Which of 14 crystals that contain tantalum has a bulk modulus of 129.39 GPa, within 7.00 GPa? We calculate the bulk modulus for one candidate at a time, with PET-OMAD-S in UPET 0.3.1. For each candidate, earlier calculations provide the formation energy. The following table collects them.

```
candidate	structure	formation energy (eV/atom)
TaSiC2	P6_3mc	0.0760
Hf4TiTaNb2Si8	Cmmm	-0.4692
Ti3TaAl8	Cm	-0.3948
Hf2Ta3	C2/m	0.0936
TiTa2C3	Immm	-0.8355
TaSi3Ge2C2	Cm	0.0693
ZrTa3Al2C2	P3m1	-0.6220
TaNb3Bi2P2	Pmm2	-0.2774
TaNb4P5	P-6m2	-1.0788
Ta2NbCN2	Pm	-0.9612
TaNb3C4	Pm-3m	-0.6449
ScTaAl2As2	F222	-0.4605
HfTaV2N4	P3m1	-1.3670
TaNbN2	P4/mmm	-1.1413
```

Earlier results hold a useful hint for crystals that contain tantalum. Those with a higher formation energy tend to have a lower bulk modulus. So the formation energy guides the search.

We start with TiTa2C3. The result is 280.10 GPa. This lies above the target. So we move to a higher formation energy. TaSi3Ge2C2 has 0.0693 eV/atom and gives 141.67 GPa. The result is too high. A crystal with a higher formation energy should help. We choose Hf2Ta3, at 0.0936 eV/atom, and get 130.00 GPa. The result is close enough to 129.39 GPa, and the search stops here.